### Searching crystals that contain zirconium for a chosen minimum direct gap

We have 10 crystals that contain zirconium and want one with a minimum direct gap of 0.8 eV, give or take 0.1 eV. Each candidate gets its own r2SCAN calculation in the unnamed code. From earlier calculations, the formation energy of each candidate is known. The values are as follows.

```
candidate          formation energy (eV/atom)
ZrPbBi2O6 (Pmm2)                      -1.7727
Zr3Hf3N8 (Imm2)                       -1.8119
BaSrZrPbO6 (Pmmm)                     -2.7239
ZrO2 (P4_2/nmc)                       -3.7207
ZrSi3O8 (Cmmm)                        -2.8944
ZrCdN2 (P3m1)                         -0.9262
ZrC (zinc blende)                     -0.4593
ZrHfO4 (P2_1)                         -3.7742
NaLaZr2O6 (Imm2)                      -3.4558
ZrSi3O8 (P-4m2)                       -3.0612
```

Earlier results for crystals that contain zirconium show that those with a higher formation energy mostly have a smaller minimum direct gap. This trend guides the choice of candidates. The search starts with ZrCdN2. Its minimum direct gap is 1.7 eV. Since the value lies above the target, we choose ZrC for its higher formation energy, -0.4593 eV/atom. Its result is 0.7 eV. This is the crystal the search is after, found after two runs.